The question was what biaxial strain in the (0001) plane brings the mean nearest-neighbour distance of ScVC2 (R-3m) to 2.1668 Å, give or take 0.0010 Å. I searched for the answer with PBE in VASP. Runs are possible only at -0.75, 0, +0.75 and +1.5 %.

At 0 %, the first result was 2.1524 Å. The last result was too low, and since stretching a crystal usually moves its atoms apart, +1.5 % was the sensible next setting. That run gave 2.1674 Å.

This meets the target of 2.1668 Å within the tolerance, and I ended the search after two runs. Interpolating between the runs, exactly 2.1668 Å would be reached at about +1.440 %.